# On the biaxial strain in the (001) plane required for a given volume per atom of Sr3Al2Sn2 (Immm)

The aim is to find the biaxial strain in the (001) plane at which the volume per atom of Sr3Al2Sn2 (Immm) equals 32.2 Å³, within a tolerance of 0.1 Å³. The calculations use PBEsol in VASP 6.6.1. The set of settings at which calculations were possible is limited to 0, +1.5, +3 and +4.5 %.

The search begins at 0 %, where the value obtained is 30.9 Å³. The value obtained so far is too low. Since stretching a crystal usually gives it more volume, the next run uses +3 %, which gives 32.3 Å³. Since this agrees with the target of 32.2 Å³ to within the tolerance, the search concludes after two runs. An interpolation between the runs places the exact value of 32.2 Å³ at approximately +2.79 %.